The share of Ag replaced by Au at which the distance to the site's neighbours of InAg3 (P-6m2) reaches 3.0166 Å, within 0.0005 Å, is determined from calculations with PBE in Quantum ESPRESSO. Only the settings 0, 3.7, 8.33 and 16.67 % could be sampled in the runs.

Starting at 16.67 %, the calculation yields 3.0126 Å. Since the value at the extreme setting used first was too low, the search was continued on the only remaining side, with 8.33 %. A value of 3.0141 Å was obtained. The target has not yet been reached in the direction taken, and the search is continued at 0 %, where 3.0222 Å is obtained. The straight line through the two latest values crosses the target at roughly 5.8 %. Accordingly, 3.7 % is chosen as the nearest available setting, and 3.0167 Å is obtained. The target value, 3.0166 Å, is thus reached within the tolerance, and the search was stopped.